## Search for the pressure that gives CaZn2P2 (P-3m1) the wanted minimum optical phonon frequency

The aim is to find the pressure at which CaZn2P2 (P-3m1) has a minimum optical phonon frequency of 101.8 cm⁻¹ (within 1.0 cm⁻¹), using PBEsol calculations carried out with GPAW 26.7.0. Runs are restricted to 0, 5, 10 and 20 GPa.

Starting at 0 GPa, the calculation yields 89.1 cm⁻¹.
Here the opening run sat at a limit of the range and came out too low. The search therefore turns to the remaining side, where 5 GPa gives 95.8 cm⁻¹.
A straight line through the last two runs reaches the target at about 9.5 GPa. The nearest available setting is 10 GPa, which gives 101.8 cm⁻¹.
The result meets the target of 101.8 cm⁻¹ within the tolerance, which ends the search.